Question: which of the 14 films that contain indium reaches a surface energy of 0.20 J/m², within 0.05 J/m²? It is answered by calculating one candidate at a time with MACE-MPA-0 in MACE 0.3.16.

Given data: the mean nearest-neighbour distance of every candidate, taken from earlier calculations.

| candidate | crystal structure | film | mean nearest-neighbour distance (Å) |
|---|---|---|---|
| AlGaInAs3(100) | Imm2 | 8.3 Å | 2.502 |
| Ga3InSb2AsP(010) | Cm | 6.3 Å | 2.478 |
| YInN2(110) | P4/mmm | 4.8 Å | 2.288 |
| CuInS2(110) | I-42d | 5.8 Å | 2.311 |
| Al2GaIn2As5(010) | Cm | 4.1 Å | 2.472 |
| InP(001) | rock salt | 11.1 Å | 2.718 |
| GaIn3P4(010) | Cm | 10.2 Å | 2.464 |
| GaInSb2(010) | Cm | 5.8 Å | 2.924 |
| Ga2InN3(010) | Imm2 | 10.0 Å | 1.955 |
| Sc2AlInN4(010) | Cm | 7.8 Å | 2.053 |
| Al5InSb6(10-10) | P31m | 19.6 Å | 2.685 |
| InNi3(0001) | P6_3/mmc | 8.3 Å | 2.541 |
| SrIn2SbP(11-20) | P6_3mc | 4.4 Å | 2.728 |
| In2Ir(010) | Fddd | 7.5 Å | 2.709 |

To choose the next candidate, use the trend seen earlier for films that contain indium: those with a larger mean nearest-neighbour distance mostly have a lower surface energy.

For GaIn3P4(010), the first candidate, the calculation gives 0.58 J/m². To bring the value down, Al5InSb6(10-10) is taken next, since its mean nearest-neighbour distance is larger (2.685 Å). The result is 0.45 J/m². Since the value is too high, the search moves to a larger mean nearest-neighbour distance. The choice is SrIn2SbP(11-20) (2.728 Å), which gives 0.42 J/m². The result lies above the target, so GaInSb2(010), whose mean nearest-neighbour distance is larger at 2.924 Å, is tried. It gives 0.19 J/m². The calculation for GaInSb2(010) gives 0.19 J/m², which meets the target. In total, four runs were made.